### Picking one of the crystals with the Heusler structure by its maximum zone-centre phonon frequency without LO shift

There are 12 crystals with the Heusler structure to choose from. The target is a maximum zone-centre phonon frequency without LO shift of 251.35 cm⁻¹, with a tolerance of 4.00 cm⁻¹. The candidates are calculated one after another with SevenNet-0 in SevenNet.

The table below lists the volume per atom of each candidate. These values come from earlier calculations.

| candidate | volume per atom (Å³) |
|---|---|
| TiNi2B | 9.97 |
| FeCo2Pb | 14.03 |
| Al2CoIr | 12.85 |
| HfVFe2 | 13.79 |
| TiAlNi2 | 12.77 |
| ScNi2Sb | 15.11 |
| MnFe2Ge | 11.59 |
| Fe2ReSi | 11.54 |
| ZrTiNi2 | 15.16 |
| BePt2Si | 12.97 |
| MgFeCo2 | 12.43 |
| CdFeCo2 | 13.20 |

The choice of candidate follows earlier results. For crystals with the Heusler structure, the maximum zone-centre phonon frequency without LO shift mostly falls as the volume per atom rises.

The first crystal to be calculated is MgFeCo2. It gives 351.77 cm⁻¹. The value lies above the target. A crystal with a larger volume per atom is therefore next. This is ZrTiNi2, at 15.16 Å³. The result is 188.45 cm⁻¹. A straight line through the last two results puts the target at a volume per atom of about 14.11 Å³. Of the remaining candidates, FeCo2Pb comes nearest, with 14.03 Å³. It gives 155.32 cm⁻¹. For FeCo2Pb, the value went further from the target. This does not fit the rule of thumb. The volume per atom alone does not decide the result. I continued the search. Since the value is too low, the search moves to a smaller volume per atom. The next candidate is Al2CoIr, with 12.85 Å³. It gives 276.18 cm⁻¹. The last two results define a straight line. On this line, the target lies at a volume per atom of about 13.09 Å³. The next candidate is CdFeCo2, with 13.20 Å³. It gives 204.87 cm⁻¹. I drew a straight line through the last two results. It meets the target at a volume per atom of roughly 12.97 Å³. BePt2Si is nearest to this, with 12.97 Å³, and gives 250.62 cm⁻¹. The target of 251.35 cm⁻¹ is met within the tolerance. The search over crystals took six runs.